At which biaxial strain in the (0001) plane does the density of Mg3BeHg3S7 (R3m) reach 4.716 g/cm³, within 0.004 g/cm³? We answer this with PET-OMAD-S calculations in UPET 0.3.1. Our calculations admit no settings other than 0, +0.5, +1 and +1.5 %.

The first run, at 0 %, gives 4.799 g/cm³. So far the value is too high. Given that stretching a crystal usually lowers its density, the search turns to +1 %, where the calculation yields 4.744 g/cm³. A straight line through the two latest runs meets the target near +1.51 %. The closest setting on offer is +1.5 %. It returns 4.717 g/cm³. This lies within the tolerance, and the search ends after three runs.